The aim is to identify which of 8 crystals that contain iodine has a band gap of 2.610 eV, within 0.090 eV. The band gap is calculated for one candidate at a time with HSEsol in VASP. Prior to these calculations, the structures had been relaxed using PBEsol. For guidance, the mean atomic mass of every candidate, known in advance, is tabulated below.

```json
[
  {"candidate": "Rb4IBr3 (Pm-3m)", "mean atomic mass (u)": 88.56},
  {"candidate": "RbAuIBr2 (P-1)", "mean atomic mass (u)": 113.83},
  {"candidate": "RbGeI3 (R3m)", "mean atomic mass (u)": 107.76},
  {"candidate": "Ca2SbI (R-3m)", "mean atomic mass (u)": 82.20},
  {"candidate": "LuCuIN (P3m1)", "mean atomic mass (u)": 94.86},
  {"candidate": "Ca2PI (R-3m)", "mean atomic mass (u)": 59.51},
  {"candidate": "KAl4IO6 (P6/mmm)", "mean atomic mass (u)": 30.83},
  {"candidate": "NaAsPI (P4mm)", "mean atomic mass (u)": 63.95}
]
```

Among crystals that contain iodine, a higher mean atomic mass has mostly been found together with a smaller band gap in earlier results, and the search is guided accordingly.

Starting with NaAsPI, a value of 1.299 eV was obtained. As the last result is too low, KAl4IO6, with a lower mean atomic mass (30.83 u), was calculated next and gave 2.667 eV. The value falls within the tolerance, so the search was stopped at this crystal.